Goal: find the strain along [0001] under uniaxial stress at which the volume per atom of AlFeBi2O6 (R3) equals 11.648 Å³ to within 0.006 Å³. Method: PBEsol calculations in VASP. For this question, the set of allowed settings is fixed: -1.5, -1, -0.5 and 0 %.

The first setting tried is 0 %, which gives 11.726 Å³. At this point the result is too high. It is known that stretching a crystal usually gives it more volume. Applying this, the next setting is -0.5 %, and the run gives 11.686 Å³. A straight line through the last two runs reaches the target at about -0.97 %. The nearest available setting is -1 %, and it gives 11.646 Å³. This lies within the tolerance around the target, and the search is complete after three runs.

Here are all the runs from the steps above, in the order in which they were made.

| strain (%) | volume per atom (Å³) |
|---|---|
| 0 | 11.726 |
| -0.5 | 11.686 |
| -1 | 11.646 |